This part records a search among 11 crystals that contain chlorine for a refractive index at 589 nm with excitons of 1.83, within 0.01. Each candidate was calculated on its own with HSE06+BSE in VASP. The structures used here had already been relaxed with r2SCAN.

The table below gives the known mean atomic mass of every candidate.

| candidate | structure | mean atomic mass (u) |
|---|---|---|
| Na2BrCl | P4/mmm | 40.33 |
| CaCl2 | fluorite | 36.99 |
| Na2BrCl | P4/nmm | 40.33 |
| Ca4ClF7 | Pm | 27.40 |
| CaCl2 | Pnnm | 36.99 |
| CaCl2 | Pbcn | 36.99 |
| CaCl2 | Pnma | 36.99 |
| Ca4Cl5F3 | Pm | 32.88 |
| CaCl2 | rutile | 36.99 |
| NaCl | rock salt | 29.22 |
| Ca2Cl3F | Pmn2_1 | 34.25 |

Among crystals that contain chlorine, the earlier calculations mostly pair a higher mean atomic mass with a higher refractive index at 589 nm with excitons. I applied this rule only to crystals that contain chlorine when choosing the next candidate.

1. First I calculated Na2BrCl (P4/nmm) and got 1.86.
2. To bring the value down, I turned to a crystal with a lower mean atomic mass. That was CaCl2 (fluorite), at 36.99 u, which gave 1.94.
3. CaCl2 (fluorite) did not follow the rule of thumb: its result moved away from the target. So the mean atomic mass is only part of the picture, and the search continued. Since the result was too high, the next candidate needed a lower mean atomic mass. I chose Ca4Cl5F3, with 32.88 u, and got 1.81.
4. From a linear estimate through the last two results, the target lies near a mean atomic mass of 33.51 u. The closest remaining candidate is Ca2Cl3F, at 34.25 u. It gave 1.84.

Since this result is within the tolerance, I stopped here. This is the crystal the search was for.